Searching crystals that contain silicon for a chosen formation energy

This search goes through 11 crystals that contain silicon to find one with a formation energy of -1.021 eV/atom, within 0.100 eV/atom. The formation energy is calculated with PBE+U in VASP 6.6.1, one candidate at a time. The table below collects the volume per atom for all candidates, known from earlier calculations.

| candidate | structure | volume per atom (Å³) |
|---|---|---|
| KCr3Si2O9 | Cmcm | 12.82 |
| Lu2NiSi4O12 | C2/m | 12.25 |
| KFeSi3O8 | P-1 | 15.17 |
| Eu2Cu3Si5 | Ibam | 17.26 |
| NaVSiO5 | C2/c | 11.42 |
| MnSiPbO4 | Pnma | 14.66 |
| GdPt2SiGe | P4/nmm | 18.38 |
| Eu2AuPd3Si4 | P-4m2 | 18.70 |
| FeSi2Pb2O7 | P-42_1m | 15.15 |
| Eu3Rh2Si2 | Pbcm | 23.07 |
| GdV6Si2Ge4 | P6/mmm | 15.38 |

Here a trend helps: among crystals that contain silicon, a larger volume per atom mostly goes with a higher formation energy, according to earlier results. This guides which candidate to try next.

1. Starting with KFeSi3O8, the calculation yields -2.884 eV/atom.
2. That falls short, so the next candidate is Eu2AuPd3Si4, with a larger volume per atom of 18.70 Å³. Its result is -0.701 eV/atom.
3. Using a straight line through the two latest results, the estimate is a volume per atom of about 18.18 Å³. Of the candidates left, GdPt2SiGe (18.38 Å³) is closest, and its result is -0.981 eV/atom.

That value is close enough to the target of -1.021 eV/atom, and this crystal is the one the search was after. It took three runs.